Sought is the one among 8 films with (10-10) faces that contain germanium whose net spin moment per atom equals 0.929 μB within 0.010 μB. Each candidate is calculated in turn with PBEsol using Quantum ESPRESSO 7.5.

The table below lists the density of states near the Fermi level of each candidate, taken from earlier calculations.

```
candidate            crystal structure                     film  DOS within 0.2 eV of the Fermi level (states/eV per atom)
Mn5Pd3Pt2Ge5(10-10)                  –  10 Å, Pt at the surface                                                       0.49
Hf2Mn5Pd3Ge5(10-10)                  –  10 Å, Hf at the surface                                                       0.70
MnPdGe(10-10)                        –  10 Å, Pd at the surface                                                       0.45
FeGe(10-10)                     P6/mmm                    5.7 Å                                                       0.68
Fe2Co3Ge(10-10)                  P-3m1                   10.3 Å                                                       0.65
Fe5Ge3Sn2(10-10)                     –   7 Å, Sn at the surface                                                       0.86
Mn5Ni2Pd3Ge5(10-10)                  –  10 Å, Ni at the surface                                                       0.52
Fe5Ge3Pb2(10-10)                     –   7 Å, Pb at the surface                                                       0.83
```

Among films with (10-10) faces that contain germanium, a higher density of states near the Fermi level has mostly gone with a smaller net spin moment per atom in earlier results, and the search uses this as a guide.

First comes Fe5Ge3Sn2(10-10), whose net spin moment per atom comes out as 0.897 μB. With the value below the target, Fe5Ge3Pb2(10-10) is tried next for its lower density of states near the Fermi level of 0.83 states/eV per atom. The result is 0.906 μB. This is too low, so a crystal with a lower density of states near the Fermi level comes next: FeGe(10-10), whose density of states near the Fermi level is 0.68 states/eV per atom. It gives 0.924 μB. Since the result falls within the tolerance of the target, this crystal is the answer and the search ends.